At which strain along [0001] under uniaxial stress does the uniaxial stress of Ni3P3TeCl3 (R3) come to -0.495 GPa, within 0.050 GPa? Calculations with PBE+D3(BJ) in VASP answer this. Runs are possible at -1.6, -0.8, +0.8 and +1.6 % only.

The initial setting is +0.8 %, and the result is 0.246 GPa.

The current value is too high. It is known that more stretching needs more tensile stress. This points the search to -1.6 %, and the run there gives -0.489 GPa. This meets the target of -0.495 GPa within the tolerance, so no further run follows.